At which pressure does the lattice parameter c of Sr2ZrTiO6 (P4/mmm) reach 7.90 Å, within 0.01 Å? We answer this with PET-OMAD-S calculations in UPET 0.3.1. Runs are possible only at 0, 1.5, 3 and 6 GPa.

At 0 GPa, the first run gives 7.99 Å. The last result is too high, and pressure usually shortens the lattice parameters. The next setting is 3 GPa. It yields 7.94 Å. From a straight line through the last two points, the target lies at about 5.4 GPa. The run at 6 GPa gives 7.90 Å. The target is met within the tolerance, and the search is complete.